Task: find which of 11 crystals that contain selenium has a transverse speed of sound of 1.807 km/s, within 0.030 km/s. The transverse speed of sound is calculated for one candidate at a time with MACE-MPA-0 in MACE 0.3.16. The mean atomic mass of each candidate is already known:

```
candidate          mean atomic mass (u)
Zn3TeSeS (Imm2)                   72.46
Li2Al2SeS3 (C2)                   30.37
Zn4Cd3HgSe8 (R3m)                 89.44
BeCdSeS (P3m1)                    58.11
MgCdSe2 (P-3m1)                   73.66
MgZn2Se3 (Imm2)                   65.33
FeMo4Se8 (F-43m)                  82.42
MgSn3Se4 (Pm-3m)                  87.04
MgZnSe2 (P3m1)                    61.91
Sn4Te2SeS5 (Cm)                   80.78
MgZnHg2Se4 (Pmm2)                100.84
```

Among crystals that contain selenium, earlier results show that a higher mean atomic mass mostly goes with a lower transverse speed of sound. This guides the choice of candidates.

First, Sn4Te2SeS5 is calculated. Its transverse speed of sound is 1.950 km/s. The result lies above the target, so the search moves to a higher mean atomic mass. MgSn3Se4, at 87.04 u, gives 1.892 km/s. The last two results give a linear estimate of about 96.21 u for the mean atomic mass, so MgZnHg2Se4, at 100.84 u, is next. It gives 1.618 km/s. The linear estimate from the last two results is a mean atomic mass of about 91.32 u. The closest candidate left is Zn4Cd3HgSe8, at 89.44 u, which gives 1.758 km/s. After four runs, the search stops with no crystal found. The results and the guiding rule place the required mean atomic mass between 87.04 u and 89.44 u. None of the remaining candidates lies there, and the nearest value obtained is 1.758 km/s, for Zn4Cd3HgSe8.